This section searches 8 crystals of space group Cm for one with a minimum direct gap of 0.7 eV to within 0.1 eV, calculating the minimum direct gap of each candidate in turn with PBE+D3(BJ) in SIESTA 5.4.2.

For each candidate, the mean nearest-neighbour distance from earlier calculations is as follows.

```
candidate,mean nearest-neighbour distance (Å)
AlGaO3,1.84
AlGa3As2P2,2.40
GaInN2,2.02
MgZn7O8,1.98
Zn10TeSe8S,2.43
Al2GaInO6,1.88
Al2Ga2SbAs3,2.49
SnSeS,2.66
```

Trend for crystals of space group Cm from earlier results: larger mean nearest-neighbour distance, mostly smaller minimum direct gap. The search follows this trend.

Starting with MgZn7O8 gives 1.2 eV. The value is above the target. The next candidate, AlGa3As2P2, has a larger mean nearest-neighbour distance (2.40 Å) and gives 1.2 eV. This is too high, so a crystal with a larger mean nearest-neighbour distance is next: SnSeS, with a mean nearest-neighbour distance of 2.66 Å. It gives 0.7 eV. This crystal satisfies the tolerance for the target value 0.7 eV, which ends the search after three runs.